Here is our question. At which biaxial strain in the (001) plane does the density of Hf3TiTe8 (P2/m) reach 8.148 g/cm³, within 0.020 g/cm³? We answer it with PBE+D3(BJ) calculations in GPAW 26.7.0. Keep in mind that only a few settings are available. They are -1.5, -0.75, 0, +0.75 and +1.5 %.

The first run is at −1.5 %. It gives 8.235 g/cm³. The current value is too high. Here the physics helps, since stretching a crystal usually lowers its density. The next setting is therefore −0.75 %. It gives 8.145 g/cm³. We have hit the target within the tolerance. The search is over.